This search looks for the share of Hf replaced by Zr that brings the lattice parameter a of HfN (rock salt) to 3.1927 Å (tolerance 0.0020 Å). Calculations use PBEsol in VASP. The available settings are limited to 0, 33.3, 66.7 and 100 %, and the answer must be sought among these.

The first run, at 66.7 %, gives 3.2090 Å. That is too high, and one run doesn't show which way to go, so we tried 100 % next. It gives 3.2197 Å. Wrong way. A run at 0 %, on the opposite side, gives 3.1750 Å. The linear estimate says about 40 %. We ran the nearest available setting, 33.3 %, and got 3.1940 Å. That matches 3.1927 Å within the tolerance. Search finished.